# Searching crystals that contain magnesium for a wanted elastic constant C12

Which of these 15 crystals that contain magnesium has an elastic constant C12 of 27.08 GPa, within 3.00 GPa? We calculate the elastic constant C12 for one candidate at a time, using MACE-MPA-0 in MACE. Here is the mean nearest-neighbour distance for each candidate, as found in earlier calculations:

<table>
<tr><th>candidate</th><th>mean nearest-neighbour distance (Å)</th></tr>
<tr><td>Mg4Ta2S9 (P-3c1)</td><td>2.4471</td></tr>
<tr><td>Mg2ZnHgO4 (P4mm)</td><td>2.0844</td></tr>
<tr><td>MgB2 (P6/mmm)</td><td>2.0031</td></tr>
<tr><td>MgSnPbSe3 (P3m1)</td><td>2.9263</td></tr>
<tr><td>MgHgS2 (R3m)</td><td>2.5023</td></tr>
<tr><td>Mg3GaInO6 (R3m)</td><td>1.9941</td></tr>
<tr><td>Sr2MgNb2PbO9 (P-3m1)</td><td>2.1653</td></tr>
<tr><td>PrMg2Cd (Heusler)</td><td>3.1515</td></tr>
<tr><td>Mg2ZnHgTe4 (I-42m)</td><td>2.7540</td></tr>
<tr><td>Mg3Zn2O5 (R-3m)</td><td>2.1322</td></tr>
<tr><td>Ba2Li2Mg2O5 (P-3m1)</td><td>2.2804</td></tr>
<tr><td>MgIn2SnO6 (P-6m2)</td><td>2.0650</td></tr>
<tr><td>Mg6TeSeS4 (R3)</td><td>2.5075</td></tr>
<tr><td>Mg3Zn2CuO6 (P3m1)</td><td>1.9853</td></tr>
<tr><td>MgMnSe2 (R3m)</td><td>2.5726</td></tr>
</table>

We can use a trend seen in earlier results for crystals that contain magnesium. Those with a larger mean nearest-neighbour distance mostly have a lower elastic constant C12, which tells us where to look. We begin with Mg3GaInO6, and the result is 105.38 GPa. To bring the value down, we go to a crystal with a larger mean nearest-neighbour distance: Mg2ZnHgTe4, at 2.7540 Å. This gives 30.60 GPa. If we draw a straight line through the last two results, the target falls at a mean nearest-neighbour distance of about 2.7898 Å. The closest remaining candidate is MgSnPbSe3 (2.9263 Å), which gives 32.84 GPa. Here the rule of thumb fails, since MgSnPbSe3 gives a value further from the target. The mean nearest-neighbour distance is not all that matters, so we keep searching. Since the result is too high, the next candidate should have a larger mean nearest-neighbour distance. We take PrMg2Cd (3.1515 Å) and get 28.42 GPa. This crystal matches the target of 27.08 GPa, so we are done after four runs.